The task is to find, among 13 crystals of space group Cm that contain nitrogen, a crystal whose density is 4.7 g/cm³ within 0.1 g/cm³. Each candidate is calculated in turn with PBEsol, using VASP. For every candidate the mean atomic mass is known beforehand, as listed here.

| candidate | mean atomic mass (u) |
|---|---|
| Ga3AlN4 | 36.5 |
| Al3In5N8 | 47.9 |
| ScGa7N8 | 40.3 |
| GaAl3N4 | 25.8 |
| Ga2PN | 46.1 |
| Sc3Al5N8 | 23.9 |
| GaAlN2 | 31.2 |
| Ga8N7 | 43.7 |
| Ga3InN4 | 47.5 |
| Al7InN8 | 26.0 |
| ScAl7N8 | 21.6 |
| Al3Ga5N8 | 33.9 |
| ScAl3N4 | 22.7 |

Earlier results for crystals of space group Cm that contain nitrogen show that those with a higher mean atomic mass mostly have a higher density. We use this to guide the choice.

Starting with Al3Ga5N8, the calculation gives 5.1 g/cm³.

Since the value is too high, we choose GaAlN2, with a lower mean atomic mass of 31.2 u, and obtain 4.7 g/cm³.

This is the crystal that meets the target of 4.7 g/cm³, and we stop after two runs.